# Finding the biaxial strain in the (0001) plane that gives Sc2GaInO6 (P-3m1) a set density

Find, with PBEsol in Quantum ESPRESSO, the biaxial strain in the (0001) plane that gives Sc2GaInO6 (P-3m1) a density of 5.143 g/cm³ within 0.010 g/cm³. The calculations can be run at -1.6, -0.8, 0, +0.8 and +1.6 % and at no other setting.

Start at 0 %, which gives 5.082 g/cm³. The current value is too low. As stretching a crystal usually lowers its density, -0.8 % is the setting to try next. It gives 5.137 g/cm³. This is within the tolerance of the target, so the search ends.